Locating a prescribed band gap among crystals of four elements

Task: among 13 crystals of four elements, find one with a band gap of 2.6 eV (tolerance 0.2 eV). Method: evGW0@PBEsol, in VASP, one candidate per run. Before these calculations, the structures had been relaxed with HSE06. Already available for all candidates is the mean atomic mass:

```
candidate    structure  mean atomic mass (u)
LaAlAu2O4         C2/m                 77.98
La2CdSiO6          R-3                 51.43
Li8GeSnO8         Amm2                 20.83
Li8ZrSnO8         Amm2                 21.86
Na3LiC2O6        P-6m2                 16.33
Y2CdSiO6           R-3                 41.43
La2MgGeO6          R-3                 47.07
NaLiCO3       P6_3/mmc                 14.99
Li8SnPbO8         Amm2                 28.30
Al5Ga3P4N4          P1                 32.75
Ba2NbGaO6       P4/mmm                 53.33
Li6Si2SnF18         P3                 20.68
NaLi3C2O6        P-3m1                 13.65
```

In earlier results for crystals of four elements, the band gap is mostly smaller where the mean atomic mass is higher. This is used to select among the candidates. First candidate: Na3LiC2O6, with a band gap of 6.2 eV. Too high, so a crystal with a higher mean atomic mass is next: Y2CdSiO6, with mean atomic mass 41.43 u. It gives 5.3 eV. The result exceeds the target. Next: Ba2NbGaO6, whose mean atomic mass is higher (53.33 u). Result: 2.7 eV. This meets the target of 2.6 eV, so the search ends with this crystal.